The question here is at which biaxial strain in the (0001) plane the in-plane stress of PtRh5B6 (R32) reaches -3.451 GPa, to within 0.300 GPa. We answer it with MACE-MPA-0 calculations in MACE 0.3.16. Any answer must be taken from the settings that can actually be run, which are -1, -0.5, +0.5 and +1 %.

The search begins with a run at +0.5 %, giving 1.605 GPa.
The value so far is too high. Since more stretching needs more tensile stress, the next run moves to -1 %, which gives -3.350 GPa.
This meets the target of -3.451 GPa within the tolerance, so no further runs are needed.